## Matching a set elastic constant C11 within crystals that contain zinc

Candidates: 10 crystals that contain zinc. Target: an elastic constant C11 of 68.14 GPa, within 4.00 GPa. Method PBE+D3(BJ), code SIESTA 5.4.2, one candidate per run. Candidates and their formation energy, from prior calculations:

\begin{tabular}{lrr}
\hline
candidate & structure & formation energy (eV/atom) \\
\hline
ZnSe & wurtzite & -0.58 \\
ZnSiN2 & R-3m & -0.73 \\
Ba3ZnP2S & P4/mmm & -1.29 \\
MgZnHg2Te4 & I-4 & -0.32 \\
MgZn3Te2S2 & P3m1 & -0.67 \\
MgZnCd2Te4 & I-4 & -0.40 \\
MgZnO2 & I-42d & -2.06 \\
MgZnCdHgTe4 & I-4 & -0.36 \\
ZnHgS2 & P3m1 & -0.58 \\
CaZn3O4 & P-43m & -1.93 \\
\hline
\end{tabular}

In earlier results for crystals that contain zinc, the elastic constant C11 is mostly lower when the formation energy is higher. This is used to choose the next candidate.

First calculated: CaZn3O4, at 120.58 GPa. To bring the value down, Ba3ZnP2S is taken next, with a higher formation energy of -1.29 eV/atom. It gives 70.15 GPa. The target value 68.14 GPa is met by this crystal, and the search stops.